For Sr2ScNbO6 (Amm2), the biaxial strain in the (010) plane is sought that brings the in-plane stress to 6.5 GPa, within 0.7 GPa, using MACE-MPA-0 calculations in MACE 0.3.16. The accessible settings are limited to -3, -1.5, +1.5 and +3 %.

Starting at +1.5 %, the value is 3.4 GPa. So far the result is too low. Because more stretching needs more tensile stress, the search moves to +3 %. The result there is 6.3 GPa. The value falls within the tolerance, and no further runs are needed.